The goal is the biaxial strain in the (001) plane at which Sc4InN5 (I4/m) has a minimum direct gap of 1.78 eV, to within 0.01 eV. Each run uses r2SCAN in VASP. The choice of setting is limited to -1, 0, +1 and +2 %.

At +1 %, the result is 1.90 eV.
The value is too high, and one point gives no direction. A second run at −1 % gives 1.78 eV.
This is within the tolerance. The search ends.